I want to know at which pressure the volume per atom of BaSrZrHfO6 (Pmmm) comes to 14.375 Å³, within 0.040 Å³. To find out, I run SevenNet-l3i5+D3(BJ) calculations in SevenNet. The settings at which I am able to carry out runs are 0, 2.5, 5, 7.5 and 10 GPa.

At 0 GPa the calculation gives 14.565 Å³.

My result is too high at this point. Since pressure lowers the volume per atom, the next setting should be 2.5 GPa. It gives 14.348 Å³.

The result is close enough to the target, so I end the search after two runs.

To hit 14.375 Å³ exactly, interpolation between the runs points to about 2.19 GPa.